## Finding the biaxial strain in its plane that gives WMoS4 (single layer) a target maximum zone-centre phonon frequency without LO shift

Goal: a maximum zone-centre phonon frequency without LO shift of 442 cm⁻¹ for WMoS4 (single layer), within 1 cm⁻¹, by varying the biaxial strain in its plane. All runs use PBE in GPAW 26.7.0. Each run must use one of the following settings: -2, -1, 0, +1 and +2 %.

Starting at -1 %, the result is 452 cm⁻¹. To find the direction from a result that is too high, a second run is made at 0 %, giving 447 cm⁻¹. The last two runs give a linear estimate of about +1.0 %, so the next run is at +1 %, the nearest available setting. It gives 442 cm⁻¹. This meets the target 442 cm⁻¹ within the tolerance. The search ends here, after three runs.